Which of 10 crystals that contain magnesium has a band gap of 1.759 eV, within 0.200 eV? To answer this, the band gap of one candidate after another is calculated with HSE06 in VASP. The calculations start from structures that had previously been relaxed with PBEsol.

The mean atomic mass of each candidate is known beforehand and appears in the table below.

| candidate | structure | mean atomic mass (u) |
|---|---|---|
| MgCd3O4 | P3m1 | 53.2 |
| CaMgFeH6 | F-43m | 14.0 |
| MgSc2S4 | spinel | 34.6 |
| Y2MgS4 | spinel | 47.2 |
| Mg2CdHgTe4 | Cm | 109.0 |
| MgAlPO5 | P2_1/c | 20.3 |
| MgIn4CdO8 | F-43m | 51.7 |
| Mg4TiSiO8 | P3m1 | 21.5 |
| MgS | P6_3mc | 28.2 |
| BaSr3Mg2P3Cl3 | Cm | 54.0 |

The search is guided by a trend seen in earlier results for crystals that contain magnesium, where a higher mean atomic mass mostly comes with a smaller band gap.

1. The search starts with MgAlPO5. Its calculated band gap is 6.975 eV.
2. As the result exceeds the target, we turn to a crystal with a higher mean atomic mass, namely Mg2CdHgTe4 (109.0 u), which yields 1.806 eV.

Its result matches the target of 1.759 eV within the tolerance, so the search stops after two runs with this crystal.